Calculations with PBEsol in the unnamed code are used to find the isotropic strain at which GaS (P6_3/mmc) has a minimum direct gap of 1.85 eV, within 0.04 eV. The set of permitted settings is limited to -5.24, -5.1, -2.72, -0.65 and 0 %.

A first calculation at 0 % gives 1.73 eV. With the first run at an end of the range and its value too low, only one direction is left to explore. The workflow continues with -2.72 %: 2.18 eV. The linear estimate from the last two runs is about -0.73 %. The run at -0.65 %, the closest available setting, gives 1.84 eV. The target of 1.85 eV is met within the tolerance after three runs.